Using r2SCAN in the unnamed plane-wave code, candidates from 10 films that contain manganese are calculated in turn to find a net spin moment per atom of 0.80 μB, within 0.03 μB. Before these runs, all structures were relaxed using PBEsol.

The candidates, with density of states near the Fermi level as known from earlier calculations:

| candidate | crystal structure | film | DOS within 0.2 eV of the Fermi level (states/eV per atom) |
|---|---|---|---|
| VMn2CrAs4(010) | – | 12 Å, V at the surface | 0.7 |
| MgMnMo2N4(11-20) | P-3m1 | 7.1 Å | 0.4 |
| Mn2Ni5W3(110) | – | 9 Å, Mn at the surface | 0.7 |
| Mn5Fe3Ru2B10(100) | – | 7 Å, Ru at the surface | 0.4 |
| CaMnBi2(100) | P4/nmm | 6.8 Å | 0.6 |
| Mn3Ni3Sn2(0001) | – | 8 Å, Ni at the surface | 0.5 |
| MnGaCo2(110) | Heusler | 8.0 Å | 0.8 |
| Mn4Fe9Co2(001) | – | 13 Å, Co at the surface | 0.8 |
| MnReGe2(001) | P2_1 | 9.6 Å | 0.5 |
| MnCo2Ni2Pt2W(110) | – | 8 Å, W at the surface | 0.7 |

The choice follows earlier results for films that contain manganese: those with a higher density of states near the Fermi level mostly have a larger net spin moment per atom as well.

The first candidate is MnGaCo2(110). Its net spin moment per atom comes out as 1.35 μB.

Since the value is too high, CaMnBi2(100) is tried next for its lower density of states near the Fermi level of 0.6 states/eV per atom. It gives 0.79 μB.

The search ends here, with this crystal as the answer.